**Finding the pressure that gives ScAlN2 (P-4m2) the maximum zone-centre phonon frequency without LO shift we want**

To find the pressure at which the maximum zone-centre phonon frequency without LO shift of ScAlN2 (P-4m2) comes to 661.66 cm⁻¹ (within 1.00 cm⁻¹), I did a series of PBEsol calculations with VASP. Keep in mind that the calculations can only be done at 0, 1.5, 3 and 4.5 GPa.

I started at 0 GPa, which gave 652.74 cm⁻¹. After the first result came back too low at an end of the range, the search could only go one way. 3 GPa was next in line and returned 667.40 cm⁻¹.

The last two runs, joined by a straight line, point to roughly 1.8 GPa. I used 1.5 GPa, the closest available, and it gave 661.06 cm⁻¹. That was close enough, so the search ended after three runs.